**Selecting from crystals of four elements by band gap**

Calculations with r2SCAN in GPAW, one candidate at a time, are to find which of 11 crystals of four elements has a band gap of 1.52 eV within 0.20 eV. The crystal structures had been relaxed beforehand with PBE. The candidates and their known mean atomic mass are these:

```
candidate     structure  mean atomic mass (u)
Al2Ni2PtRu         P4mm                 77.92
Ta2NbAlCo8         C2/m                 79.44
Ta3VCr2C6            P3                 64.15
In4SbAsP2            Cm                 89.74
Ga2Tl2Te3Se        Fmm2                126.25
AlGaCu2O4          P2/m                 35.97
Na7LiB4O10           P1                 16.87
Ba3Ti2PbO9         Amm2                 57.26
MgH4Cl2O2          C2/m                 14.58
Mn2Cd4Te3Se3         Pm                 98.27
BaAg2SnSe4         I222                 98.46
```

For crystals of four elements, earlier results show that a higher mean atomic mass mostly goes with a smaller band gap, and this guides the choice.

Starting with Al2Ni2PtRu, the result is 0.00 eV.

The result is too low, which points to a lower mean atomic mass. The next candidate is therefore Ba3Ti2PbO9, with a mean atomic mass of 57.26 u, and it gives 1.57 eV.

This is the crystal in question, and no further candidates need be examined.